This entry searches 12 crystals of space group Pmmm for a Fermi velocity of 2.66 ×10⁵ m/s. A deviation of 0.10 ×10⁵ m/s is accepted. Each candidate is calculated in turn with PW91 in FLEUR. The crystal structures had been relaxed beforehand with PBE.

For each candidate, the mean atomic mass is known in advance:

```
candidate  mean atomic mass (u)
Ti2AlCu                    46.6
MnFeCoNi                   57.1
CdSb                      117.1
FeCoNiPd                   70.0
FeCoNiPt                   92.1
CoNiPdRu                   81.3
MnZnPd2                    83.3
LiMnFeNi                   44.1
CoNiW2                    121.3
MnFeNiCu                   58.3
MnFeNiPd                   69.0
FeNiPdPt                  104.0
```

The choice of candidate follows a rule for crystals of space group Pmmm. In earlier results, a higher mean atomic mass mostly came with a higher Fermi velocity.

The search starts with FeNiPdPt. The result is 3.01 ×10⁵ m/s. This is above the target. The next candidate should have a lower mean atomic mass. The choice is FeCoNiPt (92.1 u), which gives 3.44 ×10⁵ m/s. The step to FeCoNiPt went the wrong way. The rule of thumb does not always hold. The mean atomic mass is one factor among others. Since the value is too high, I chose CoNiPdRu, with a mean atomic mass of 81.3 u, which is lower. The result is 2.60 ×10⁵ m/s. This is the crystal sought. The search stops after three runs.